We seek the pressure at which Na2Cd3Te4 (P-43m) has a density of 4.930 g/cm³, to within 0.010 g/cm³. The density is calculated with rSCAN using VASP. Consider only 0, 0.5, 1 and 1.5 GPa, since runs at any other setting are not possible here.

The first run, at 0 GPa, gives 4.769 g/cm³. With the value too low, the next setting is chosen on the side indicated by the fact that pressure raises the density. This is 1 GPa, and the result is 4.924 g/cm³. This lies within the tolerance, and the search ends.